I search for the biaxial strain in the (001) plane that gives SrO2 (Cmcm) a minimum direct gap of 3.029 eV (tolerance 0.008 eV), calculating with AM05 in VASP. The geometries come from an earlier relaxation with r2SCAN. The settings available to me are -1, 0, +1 and +2 %, and no others.

At 0 % the first run gives 2.962 eV.

Too low. With a single run I cannot tell the direction, so I make a second run at −1 %, which gives 3.023 eV.

The result matches the target of 3.029 eV closely enough, so I end the search.